Calculations with revPBE+D3(BJ) in CP2K are used to find which of 9 crystals of four elements has a volume per atom of 28.112 Å³ to within 0.500 Å³, treating one candidate at a time.

The table below gives the known mean atomic mass of every candidate.

| candidate | structure | mean atomic mass (u) |
|---|---|---|
| Ag5PS4I2 | Amm2 | 79 |
| Na2CaOF2 | P4/mmm | 23 |
| K2InAgCl6 | Fm-3m | 51 |
| Rb2InAgCl6 | Fm-3m | 61 |
| Cs2InAgCl6 | Fm-3m | 70 |
| GeSnAsP | Cm | 74 |
| Si2GeSnO8 | Pmmm | 31 |
| BiSb3Te5Se | R3m | 129 |
| AlGa2InSe6 | R3 | 76 |

Earlier results show a trend for crystals of four elements: those with a higher mean atomic mass mostly have a larger volume per atom. Candidates are chosen with this in mind.

Beginning with Cs2InAgCl6, the calculation yields a volume per atom of 29.652 Å³.

Because the result lies above the target, the choice falls on a crystal with a lower mean atomic mass, namely Rb2InAgCl6 (61 u). The calculated value is 28.591 Å³.

The result matches the target of 28.112 Å³ within the tolerance, so this crystal is the one sought, found after two runs.